**Search among crystals that contain beryllium for a given maximum zone-centre phonon frequency without LO shift**

The 13 candidates are crystals that contain beryllium, and the aim is a maximum zone-centre phonon frequency without LO shift of 586 cm⁻¹ within 20 cm⁻¹. Calculations use PBE in the unnamed plane-wave code, one candidate per run.

The candidates and their mean nearest-neighbour distance, taken from earlier calculations:

```
candidate   structure  mean nearest-neighbour distance (Å)
HfBeSi       P6_3/mmc                               2.3557
Be3PbO4         P-62c                               1.7248
CaBe3O4         I-42m                               1.7502
Be3HgTe2S2        R3m                               2.3259
ZnBeTeSe         P3m1                               2.3581
CsBe2BO3F2        R32                               1.6387
La2BeSb2Te      P-6m2                               2.7670
ZnBe3Se3S         R3m                               2.2195
La2BeSb2S       P-6m2                               2.7138
Be12Pt         I4/mmm                               2.1586
ZnBe3O4          Amm2                               1.6678
BeHgS2         P4/mmm                               2.5698
YNbBe2Si2       P-3m1                               2.3785
```

Previous results for crystals that contain beryllium indicate that a larger mean nearest-neighbour distance mostly comes with a lower maximum zone-centre phonon frequency without LO shift. Candidates were chosen with this in mind.

First candidate: BeHgS2. Result: 335 cm⁻¹. To bring the result up, Be12Pt is calculated next, with a smaller mean nearest-neighbour distance of 2.1586 Å. It gives 841 cm⁻¹. A linear estimate from the last two results places the target near a mean nearest-neighbour distance of 2.3658 Å. The closest remaining candidate, ZnBeTeSe at 2.3581 Å, gives 490 cm⁻¹. The last two results, joined by a straight line, point to a mean nearest-neighbour distance of about 2.3035 Å. Nearest among those left is Be3HgTe2S2 (2.3259 Å), which gives 587 cm⁻¹. This crystal is the one sought, and the search ends.